We wish to determine the biaxial strain in the (0001) plane for which CsTmS2 (R-3m) has a density of 5.536 g/cm³, allowing a tolerance of 0.020 g/cm³. Each trial is a calculation with PBEsol, carried out in VASP. Calculations are available only at the following settings: -1, 0, +1 and +2 %.

Starting at 0 %, we obtain 5.506 g/cm³. Because stretching a crystal usually lowers its density, a result that is too low tells us on which side of the current setting to look. The next run uses −1 % and yields 5.585 g/cm³. The settings −1 % and 0 % are neighbours, and their results bracket the target of 5.536 g/cm³. Neither result, however, lies within the tolerance. The closer of the two is 0 %, with 5.506 g/cm³. A straight line between the two results reaches the target at about −0.4 %.